This entry seeks the pressure at which Cl (Cmce) has a band gap of 3.251 eV. A deviation of 0.020 eV is accepted. The runs use TASK in GPAW 26.7.0. Relaxation of the structures was done separately, with HSE06+D3. Runs are available only at the following settings: 0, 1.5, 3 and 6 GPa.

The first run, at 0 GPa, gives 3.510 eV.

The first setting tried was the outermost one available. The value it produced was too high. Only one direction is left open. The next run uses 3 GPa and returns 3.260 eV.

This lies within the tolerance, and the search ends.